Finding the strain along [110] under uniaxial stress that gives LaAlO3 (cubic perovskite) a chosen uniaxial stress

We want the strain along [110] under uniaxial stress that brings the uniaxial stress of LaAlO3 (cubic perovskite) to 9.18 GPa, to within 1.00 GPa. Calculations with PBE+D3(BJ) in CP2K are used to find it. In this workflow the setting can take the values -3, -1.5, +1.5 and +3 % and nothing in between.

Our first setting is -1.5 %. The result is -5.58 GPa. The next run uses +3 %. It was chosen because the value so far is too low and because more stretching needs more tensile stress. The result is 9.80 GPa.

Since this is close enough to 9.18 GPa, within the tolerance, no further runs are needed. The search took two runs in total. An interpolation between the runs puts the exact value of 9.18 GPa at about +2.82 %.